### Biaxial strain in the (001) plane needed to reach a target density in ReMo2S6 (Cm)

For ReMo2S6 (Cm), the question is which biaxial strain in the (001) plane gives a density of 6.300 g/cm³, within 0.020 g/cm³. Calculations with PBE+D3(BJ), run in VASP 6.6.1, are used to answer it. Keep in mind that runs exist only for -4.5, -3, -1.5 and 0 %, so the answer must be one of these settings.

We begin at 0 %, where the calculation gives 6.194 g/cm³.

The value so far is too low. Since stretching a crystal usually lowers its density, the next setting to try is -3 %, which gives 6.450 g/cm³.

The last two results, joined by a straight line, reach the target at about -1.2 %. Taking the nearest available setting, -1.5 %, gives 6.314 g/cm³.

Since this lies within the tolerance, the search is finished.